Adjusting pressure to reach a chosen change in volume per atom in Li2TaNbO6 (R3)

Aim: find the pressure at which the change in volume per atom of Li2TaNbO6 (R3) reaches −4.398 %, within 0.200 %. Calculations with PBEsol in Quantum ESPRESSO 7.5 answer this. The available settings are 1.5, 3, 4.5 and 6 GPa. No other setting can be run.

Start at 3 GPa. The run gives −2.291 %.

The value is too high. One run does not show the direction. A second run at 6 GPa gives −4.321 %. This lies within the tolerance. The search is complete after two runs.